## Selecting one of the crystals that contain rhenium by its maximum zone-centre phonon frequency without LO shift

In this exercise, the maximum zone-centre phonon frequency without LO shift of 15 crystals that contain rhenium is calculated candidate by candidate with PET-OMat-S in UPET, until one is found at 1726.12 cm⁻¹ within 30.00 cm⁻¹.

We have at our disposal the mean atomic mass of each candidate, listed in the table below.

\begin{tabular}{lrr}
\hline
candidate & structure & mean atomic mass (u) \\
\hline
Co3Pt2Re3 & Amm2 & 140.70 \\
SrFeReAsO6 & R3 & 50.06 \\
ReMoO6 & P4mm & 47.27 \\
NbReSi4 & C2/m & 65.24 \\
AgRe & CsCl type & 147.04 \\
Na2Re2AsP & P4mm & 87.38 \\
YRh2ReSi2 & Cmmm & 89.52 \\
Sr2MnReSb4 & I-4m2 & 112.93 \\
Ca3ReH7 & P6\_3/mmc & 28.50 \\
LaRe2SiC & Cmcm & 110.29 \\
ReMoO6 & P4/mbm & 47.27 \\
Mn2Al6Cu3Re & C2/m & 54.05 \\
Pt9Re & P-6m2 & 194.19 \\
Ga2CuPt4Re & R-3m & 146.19 \\
Re2MoO9 & Cmmm & 51.03 \\
\hline
\end{tabular}

Among crystals that contain rhenium, a higher mean atomic mass has mostly gone together with a lower maximum zone-centre phonon frequency without LO shift in earlier results. We use this tendency to choose among the candidates.

Starting with Re2MoO9, we obtain 764.47 cm⁻¹.

The value lies below the target, which points to a crystal with a lower mean atomic mass. For Ca3ReH7, with 28.50 u, the result is 1717.30 cm⁻¹.

This crystal is therefore the one sought, and the search ends here.